There are 11 crystals of space group P-4m2 to choose from. We look for one with a transverse speed of sound of 2.89 km/s, within 0.06 km/s. The transverse speed of sound is calculated with MACE-MPA-0 in MACE 0.3.16, one candidate at a time. We already have the mean atomic mass of each candidate. The table shows these values.

```
candidate      mean atomic mass (u)
Ti2MnAl2FePd2                 59.17
In2AsP                        83.88
Cr3Fe3Ni2N2                   46.89
Cd2TeSe                      107.85
MgZnO2                        30.42
NiPdPt2Si2                   101.91
Al2Ga2Sb3As                   79.20
MgZnS2                        38.45
Ga2AsP                        61.34
In4SbAsP2                     89.74
Al2AsP                        39.96
```

The choice is guided by earlier results for crystals of space group P-4m2. In those, the mean atomic mass and the transverse speed of sound mostly move in opposite directions. A higher mean atomic mass therefore points to a lower transverse speed of sound.

1. We start with Cd2TeSe. The result is 1.54 km/s.
2. This is too low. So we pick a crystal with a lower mean atomic mass: Ti2MnAl2FePd2, with 59.17 u. It gives 2.92 km/s.

The tolerance is met. We have found the crystal we were looking for.